It was to be found which of 15 crystals that contain aluminium reaches an effective electron mass of 0.50 mₑ, within 0.02 mₑ. For this, the candidates were calculated one at a time with WC, using GPAW.

The table below gives the band gap for each candidate, as obtained in earlier calculations.

```
candidate            band gap (eV)
AlAs (zinc blende)            1.34
AlP (wurtzite)                1.83
Al3Sb2As (I-4m2)              0.90
Al2CO (I-42d)                 1.81
TaAlO4 (Cmmm)                 1.85
Al2SbAs (P-4m2)               0.64
Al2CdS4 (spinel)              2.50
Al2InSi3C3N3 (P31m)           2.92
YAlN2 (R-3m)                  0.63
AlPSe2S2 (C2)                 1.42
AlGaIn2AsP3 (Amm2)            0.70
Al3AsP2 (P3m1)                1.22
CsAlO2 (Fd-3m)                4.32
AlBN2 (P3m1)                  4.05
AlGaTeSeS (Cc)                1.79
```

In the search, use was made of earlier results for crystals that contain aluminium, which show that a larger effective electron mass is mostly found together with a larger band gap.

For Al2CdS4, the first candidate, the effective electron mass came out as 0.34 mₑ. Too low a result was obtained, and the next candidate, AlBN2, was picked for its larger band gap of 4.05 eV. Its result is 0.49 mₑ. The target of 0.50 mₑ is met within the tolerance, so this crystal is the one that was sought.